The search concerned 11 crystals of space group Cm that contain oxygen. A minimum direct gap of 2.0 eV, with a tolerance of 0.1 eV, was to be found, and the candidates were calculated one at a time at the r2SCAN level with GPAW 26.7.0. Structural relaxation had been performed with PBE before the calculations reported here. The table below gives the previously known mean atomic mass of each candidate.

```json
[
  {"candidate": "ScGa2InO6", "mean atomic mass (u)": 39.52},
  {"candidate": "In2SiGeO7", "mean atomic mass (u)": 40.21},
  {"candidate": "Al3GaO6", "mean atomic mass (u)": 24.67},
  {"candidate": "Sc3InO6", "mean atomic mass (u)": 34.57},
  {"candidate": "Al3InO6", "mean atomic mass (u)": 29.18},
  {"candidate": "Al3BiO6", "mean atomic mass (u)": 38.59},
  {"candidate": "Zr2HfGeO8", "mean atomic mass (u)": 46.80},
  {"candidate": "Sc3AlO6", "mean atomic mass (u)": 25.78},
  {"candidate": "Hg4B3SbO10", "mean atomic mass (u)": 62.03},
  {"candidate": "HfIn2GeO7", "mean atomic mass (u)": 53.89},
  {"candidate": "Y3AlO6", "mean atomic mass (u)": 38.97}
]
```

Since, for crystals of space group Cm that contain oxygen, a higher mean atomic mass has mostly been accompanied by a smaller minimum direct gap in earlier results, candidates are chosen with this in view.

1. A first calculation for HfIn2GeO7 gave 3.0 eV.
2. A result above the target was obtained, so Hg4B3SbO10 was selected, having a higher mean atomic mass of 62.03 u. The calculation gave 1.9 eV.

This crystal is therefore the one that was sought, and the search is ended.